# Finding the biaxial strain in the (001) plane that gives Ac2ZnSn (Heusler) its target strain normal to the plane

This memo tracks a search: for Ac2ZnSn (Heusler), what biaxial strain in the (001) plane brings the strain normal to the plane to −1.35 % within 0.10 %? Each run uses PBEsol in the unnamed plane-wave code. The settings available for runs are -1, -0.5, +0.5 and +1 %, and only those.

We start at −0.5 % and get 0.72 %. So far the result is too high. We know that a crystal that is stretched in a plane usually gets thinner across it, so that points to +0.5 % as the next setting. It gives −0.66 %.

A straight line through the last two runs reaches the target at about +1.00 %. The nearest available setting is +1 %, which gives −1.28 %. Good enough: it is inside the tolerance band around −1.35 %, so no further runs are needed.